The question here is which of 11 crystals of space group P4/mcc that contain phosphorus has a formation energy of −0.60 eV/atom, within 0.02 eV/atom. We calculate the formation energy for one candidate at a time, using PBE in VASP. Earlier calculations provide the volume per atom of every candidate, as summarized in the following table.

\begin{tabular}{lr}
\hline
candidate & volume per atom (Å³) \\
\hline
Zr4FeP & 18.7 \\
Cr4NiP & 11.5 \\
Hf4FeP & 18.2 \\
Ta4FeP & 15.8 \\
CoW4P & 14.2 \\
Lu4NiP & 22.3 \\
Hf4NiP & 17.9 \\
Ta4CoP & 15.7 \\
Sc4CoP & 19.0 \\
Ta4MnP & 16.0 \\
Tb4CoP & 24.1 \\
\hline
\end{tabular}

In crystals of space group P4/mcc that contain phosphorus, as earlier results show, the formation energy mostly decreases as the volume per atom becomes larger. This served as our guide in the search.

First we calculate CoW4P and obtain −0.11 eV/atom.

Too high, so we move to a larger volume per atom. The candidate Lu4NiP has 22.3 Å³ and gives −0.59 eV/atom.

Since this crystal meets the target, we stop here.